At which strain along [100] under uniaxial stress does the uniaxial stress of Mg2Pb3Se5 (I4/mmm) come to −0.49 GPa, within 0.10 GPa? Calculations with PBE in VASP are used to answer this. No runs can be made at settings other than -1.6, -0.8, +0.8 and +1.6 %.

The initial run is at −1.6 %. It gives −0.99 GPa. So far the result is too low. It is known that more stretching needs more tensile stress. This points to −0.8 % as the next setting, and it gives −0.49 GPa. With this result the target of −0.49 GPa is met within the tolerance, after two runs in total.